Target: a band gap of 4.670 eV, within 0.300 eV, for one of 8 crystals that contain fluorine. Calculations are done one at a time with HSE06@PBE in GPAW. All calculations start from structures relaxed with PBE. Candidates with their known mean atomic mass:

| candidate | structure | mean atomic mass (u) |
|---|---|---|
| Rb2SnF6 | P-3 | 44.8 |
| AlPbH2O2F3 | P-1 | 36.1 |
| LiF | wurtzite | 13.0 |
| KIn2MoF6 | Fm-3m | 47.9 |
| Rb2GeF6 | P-3m1 | 39.7 |
| Cs2CaHgF6 | Fm-3m | 62.0 |
| HgHF | half-Heusler | 73.5 |
| Cd2PbF6 | I4/mmm | 60.7 |

Earlier results for crystals that contain fluorine show that those with a higher mean atomic mass mostly have a smaller band gap. This guides the choice. Beginning with Rb2GeF6 gives 8.087 eV. Since the value is too high, a crystal with a higher mean atomic mass is chosen next. This is Cs2CaHgF6, with 62.0 u, and it gives 5.344 eV. Drawing a straight line through the two latest points gives a mean atomic mass of roughly 67.5 u. HgHF, with 73.5 u, is nearest and yields 1.708 eV. Closest so far: Cs2CaHgF6, at 5.344 eV. The search rule and the results point to a mean atomic mass from 62.0 u to 73.5 u for the wanted crystal, and no untried candidate has one in that range. Search closed after three runs with no crystal found.